**Finding a crystal with a chosen formation energy among crystals of four elements**

The task is to find, among 14 crystals of four elements, a crystal with a formation energy of −3.20 eV/atom, to within 0.10 eV/atom. Each candidate is calculated separately with PBE in VASP.

Each candidate comes with a known mean atomic mass, as listed here.

| candidate | mean atomic mass (u) |
|---|---|
| Pr2TbMnB7 (Cmcm) | 51.94 |
| ScGeSbTe4 (I-4m2) | 107.11 |
| RbKMg2F6 (Fm-3m) | 28.72 |
| CsRbAu2Se2 (Amm2) | 128.38 |
| LuScTa2O8 (I-4) | 59.15 |
| HfTi3Si2Ge2 (Pmmm) | 65.44 |
| CdHg2Te2S (P3m1) | 133.47 |
| Zn2InAuSe4 (I-42m) | 94.80 |
| ScHfN2F (P-6m2) | 54.09 |
| NiAg2PtMo4 (Pmm2) | 106.66 |
| Mg2MnPt5B2 (P4/mbm) | 110.06 |
| ZrHfCN (P4/mmm) | 73.93 |
| CdSn2Pb3S6 (Pm) | 96.98 |
| SrCo2AsP (P4/mmm) | 62.28 |

In earlier results for crystals of four elements, crystals with a higher mean atomic mass mostly show a higher formation energy. The choice of candidate follows this trend.

The search opens with ZrHfCN, whose formation energy turns out to be −1.41 eV/atom. We are above the target, so the next crystal should have a lower mean atomic mass. RbKMg2F6 fits, with 28.72 u, and gives −3.27 eV/atom. This is within the tolerance of the target, so this crystal is the one we were looking for.